For AlB2N3 (P3m1), the pressure that gives a density of 3.167 g/cm³ within 0.006 g/cm³ is determined with rev-vdW-DF2, using VASP 6.6.1. No settings other than 1, 2, 3 and 4 GPa can be used for runs.

At 2 GPa, a value of 3.099 g/cm³ is obtained in the first run.

Because pressure raises the density, and the value so far is too low, the search was moved to 4 GPa. A value of 3.168 g/cm³ was found.

The tolerance is met, and the search is concluded after two runs.

Exactly 3.167 g/cm³ is estimated, by interpolation, to be reached at about 3.97 GPa.